### Change in volume per atom among point defects in crystals that contain sulfur

The aim is to identify, among 12 point defects in crystals that contain sulfur, a crystal with a change in volume per atom within 0.200 % of 7.329 %. The change in volume per atom is obtained with WC in SIESTA for a single candidate at a time. Previous calculations have established the distance to the site's neighbours of all candidates. The values are collected in the table that follows.

| candidate | crystal structure | defect | mean distance to neighbours (Å) |
|---|---|---|---|
| Li2ZnSnS4 | I-4 | Ga-doped, cell of 32 atoms | 2.303 |
| Hf4S7O | P1 | 14.3% Cl | 2.640 |
| Zn4SeS3 | P3m1 | Cl-doped, cell of 32 atoms | 2.514 |
| TaPbS2 | P6_3/mmc | 25% O | 2.191 |
| ZnCu2GeS4 | I-42m | 12.5% Cl | 2.520 |
| Zn8SeS7 | P3m1 | 14.3% Cl | 2.612 |
| VAg3Se3S | R3m | P-doped, cell of 32 atoms | 2.368 |
| ZnCd4Se2S3 | R3m | 25% Al | 2.404 |
| CaHgSO | P6_3mc | Y-doped, +1.6% biaxial strain in the (0001) plane, cell of 32 atoms | 2.206 |
| LiLaSO | P4/nmm | 12.5% Hf | 2.052 |
| NaH3SO5 | Cc | 5% N | 1.061 |
| ZnCu2GeSe2S2 | Pmn2_1 | 25% I | 2.743 |

Within point defects in crystals that contain sulfur, earlier calculations show that a larger change in volume per atom mostly accompanies a larger distance to the site's neighbours. Candidates are chosen with this in mind. The first candidate is Ga-doped Li2ZnSnS4, for which the change in volume per atom comes out as -1.715 %. Since the value is too low, ZnCu2GeSe2S2 with 25% I is calculated next, its distance to the site's neighbours (2.743 Å) being larger. The result is 7.456 %. Its value lies within the tolerance, and this crystal is accordingly the one that was sought. The search required two runs.